Which of 11 germanium-doped crystals has a substitution energy of 0.448 eV within 0.100 eV? Candidates are calculated one at a time with PET-OMat-S in UPET.

Known distances to the site's neighbours of the candidates, from earlier calculations, are as follows.

```
candidate    crystal structure                             defect  mean distance to neighbours (Å)
Al2GaN3                     Cm         Ge-doped, cell of 24 atoms                           1.9075
BeSnAs2                  I-42d         Ge-doped, cell of 32 atoms                           2.5130
Ta6Ni16Si7               Fm-3m         Ge-doped, cell of 29 atoms                           2.3152
NiSi                      Pmmn         Ge-doped, cell of 32 atoms                           2.4273
Cr3Ga                    Pm-3n         Ge-doped, cell of 32 atoms                           2.5557
AlPtMo6                   Pm-3         Ge-doped, cell of 32 atoms                           2.7796
Al3Ga2Sb5                  R3m         Ge-doped, cell of 30 atoms                           2.5004
ZrHfC2                    R-3m         Ge-doped, cell of 64 atoms                           2.5127
SnF2                  P4_12_12         Ge-doped, cell of 24 atoms                           2.0815
GaInCu2O4                P-3m1         Ge-doped, cell of 32 atoms                           2.0299
BiSb3Te4Se2                  –  Ge-doped, sheet, cell of 20 atoms                           2.9646
```

Among germanium-doped crystals, distance to the site's neighbours and substitution energy mostly move in opposite directions in earlier results: a larger distance to the site's neighbours goes with a lower substitution energy. The search uses this.

First run: Ge-doped Al2GaN3, giving 3.682 eV. The last value is too high. Moving to a larger distance to the site's neighbours, the next candidate is Ge-doped Cr3Ga, with 2.5557 Å. It gives -0.607 eV. From a straight line through the two latest results, the target corresponds to a distance to the site's neighbours of about 2.3963 Å. The next candidate is Ge-doped NiSi, at 2.4273 Å, with a result of 0.644 eV. A straight line through the last two results places the target at a distance to the site's neighbours of about 2.4474 Å. Of the remaining candidates, Ge-doped Al3Ga2Sb5 is nearest, at 2.5004 Å, and gives 0.455 eV. This is the crystal sought, and the search ends.